We have 12 crystals that contain potassium and want the one whose maximum zone-centre phonon frequency without LO shift is 503.2 cm⁻¹, give or take 20.0 cm⁻¹. Using PBE in Quantum ESPRESSO, we compute the maximum zone-centre phonon frequency without LO shift candidate by candidate. Earlier calculations give us the volume per atom of every candidate, listed below.

| candidate | structure | volume per atom (Å³) |
|---|---|---|
| KTaO3 | cubic perovskite | 13.049 |
| K2NaAlF6 | Fm-3m | 14.134 |
| KI | CsCl type | 40.254 |
| KNiF3 | cubic perovskite | 13.481 |
| K2Te | antifluorite | 45.968 |
| RbKCd2F6 | Fm-3m | 18.021 |
| KSbO2 | R-3m | 17.066 |
| K5AuSb2 | R-3m | 37.374 |
| K5ICl4 | P4/mmm | 34.620 |
| KNaLi2Se2 | P4mm | 22.894 |
| KNaCl2 | R-3m | 27.435 |
| K2Se | antifluorite | 38.317 |

Earlier results for crystals that contain potassium show that those with a larger volume per atom mostly have a lower maximum zone-centre phonon frequency without LO shift. We use this to guide the choice.

Starting with KNaLi2Se2, we get 376.6 cm⁻¹.

The value is too low. Going to a smaller volume per atom, the next candidate is KNiF3 at 13.481 Å³, giving 371.3 cm⁻¹.

The result for KNiF3 moved away from the target, against the rule of thumb, so the volume per atom is not all that counts. We carry on with the search. Since the result is below the target, we pick KTaO3, with a smaller volume per atom of 13.049 Å³. Result: 510.1 cm⁻¹.

This is the crystal we were looking for, found after three runs.